Using PET-OMat-S in UPET, the pressure was adjusted from run to run to bring the lattice parameter a of TaRu2W (Pmmm) to 2.9069 Å, within 0.0030 Å. The available settings are limited to 0, 5, 10, 15 and 20 GPa.

Run 1 is at 0 GPa and gives 2.9249 Å. It is known that pressure usually shortens the lattice parameters. As the value at this point was too high, 10 GPa was chosen next and returned 2.8885 Å. On a straight-line estimate the target falls at about 4.9 GPa, so the next run is at the nearest setting, 5 GPa. It gives 2.9062 Å. This is within the tolerance of the target, so the search ends here.